### A target maximum zone-centre phonon frequency without LO shift among crystals of space group Cm

Using PET-OMat-S+D3(BJ) in UPET, we work through 9 crystals of space group Cm, one at a time, in search of a maximum zone-centre phonon frequency without LO shift of 294.67 cm⁻¹ within 9.00 cm⁻¹. For each candidate, the volume per atom is already known from earlier calculations:

```
candidate	volume per atom (Å³)
Ti2Sn3Se5S5	22.44
Ga2In2Se3S	26.08
Al8Se5S3	23.42
Bi5SbTe8Se	32.83
GaIn5As6	27.59
Ga3In3Te2Se4	28.78
ZrHfSeS3	22.45
Hf3Se5S	23.88
WMoO4	11.64
```

Earlier results for crystals of space group Cm show that those with a larger volume per atom mostly have a lower maximum zone-centre phonon frequency without LO shift. This guides the choice of candidates.

The search starts at Bi5SbTe8Se, whose maximum zone-centre phonon frequency without LO shift is 150.63 cm⁻¹.

This is too low, so we turn to a crystal with a smaller volume per atom: GaIn5As6, with 27.59 Å³, which gives 235.47 cm⁻¹.

Drawing a straight line through the two latest results, we expect the target at a volume per atom of about 23.93 Å³. We take Hf3Se5S, at 23.88 Å³ the closest left, and obtain 290.93 cm⁻¹.

The result matches the target within the tolerance, which identifies this crystal as the one sought.